The question is which of 12 sheets that contain sulfur has an electron affinity of 5.13 eV, to within 0.06 eV. The electron affinity is calculated for one candidate at a time with optB88-vdW in CP2K 2026.2. The geometries used here come from an earlier relaxation with PBE+D3(BJ).

The band gap of each candidate is known from earlier calculations:

| candidate | form | band gap (eV) |
|---|---|---|
| WMo2S6 | single layer | 1.820 |
| ZrHfS4 | single layer | 1.157 |
| PtSn2Se2S4 | single layer | 1.485 |
| PtS2 | single layer | 1.819 |
| InS | turned 180°, S over a hollow | 1.256 |
| W2MoS6 | single layer | 1.858 |
| Hf2Se3S | 2 layers | 0.635 |
| WMo2Se4S2 | single layer | 1.627 |
| MoTeS | 2 layers | 0.875 |
| TiSn2S6 | single layer | 0.591 |
| ZrHf2S6 | single layer | 1.208 |
| In3Se2S | 2 layers | 1.074 |

The choice is steered by earlier results for sheets that contain sulfur, in which band gap and electron affinity mostly move in opposite directions, a larger band gap going with a smaller electron affinity.

The first candidate is Hf2Se3S, and its electron affinity comes out as 5.27 eV.

Since that is too high, MoTeS is run next for its larger band gap (0.875 eV). It gives 5.21 eV.

On a straight line through the last two results, the target would lie at a band gap of roughly 1.195 eV. Among the remaining candidates ZrHf2S6 comes closest, with 1.208 eV. It gives 5.57 eV.

Against expectation, ZrHf2S6 lands further from the target. Band gap is evidently not the only factor, and the search continues. As the result is above the target, the next candidate should have a larger band gap. PtSn2Se2S4, at 1.485 eV, comes out at 5.00 eV.

Too low. Moving to a smaller band gap, we try InS (1.256 eV), which gives 5.14 eV.

That matches the target of 5.13 eV. Search closed after five runs.